The question is which of the 11 crystals of space group Cmc2_1 reaches a shear modulus of 32.34 GPa within 2.00 GPa. Each candidate gets its own calculation with SevenNet-l3i5 in SevenNet. Earlier calculations provide the mean nearest-neighbour distance of every candidate. The table shows them.

| candidate | mean nearest-neighbour distance (Å) |
|---|---|
| B3AsP2 | 1.981 |
| BaSrZnP2 | 2.751 |
| Li2SiO3 | 1.741 |
| Si2As2O | 1.974 |
| Zn3Te2Se | 2.585 |
| La2Hf2O7 | 2.122 |
| BaSrCdP2 | 2.873 |
| Hf3CoNiSi3 | 2.451 |
| LuTaO4 | 2.006 |
| BaSrHgP2 | 2.834 |
| Li4ZrS3O | 2.182 |

The candidates are crystals of space group Cmc2_1. In earlier results for such crystals, a larger mean nearest-neighbour distance mostly went with a lower shear modulus. This rule guides the search. The search starts with BaSrHgP2. The result is 19.31 GPa. This is below the target. A candidate with a smaller mean nearest-neighbour distance is needed, and Zn3Te2Se (2.585 Å) is chosen. It gives 19.66 GPa. That is too low. The next candidate has a smaller mean nearest-neighbour distance. It is Hf3CoNiSi3, at 2.451 Å, and it gives 68.41 GPa. Nothing was found in three runs. By the search rule and the results so far, the mean nearest-neighbour distance of the wanted crystal lies between 2.451 Å and 2.585 Å. No candidate left to try falls there. The closest was Zn3Te2Se's, 19.66 GPa.